Adjusting the mean nearest-neighbour distance of SrSnO3 (cubic perovskite) by strain along [111] under uniaxial stress

Using rigid-ion Morse in LAMMPS 22 Jul 2025, we look for the strain along [111] under uniaxial stress at which SrSnO3 (cubic perovskite) reaches a mean nearest-neighbour distance of 2.2050 Å, allowing a deviation of 0.0006 Å. Runs exist for -2, -1, 0, +1 and +2 % and for no other settings, so the question has to be answered on this grid.

At 0 %, the starting point, the result is 2.2025 Å. As stretching a crystal usually moves its atoms apart, and the present value is too low, the search moves towards +2 %. With this setting we obtain 2.2051 Å. This result is close enough to the target of 2.2050 Å, and the search stops after two runs.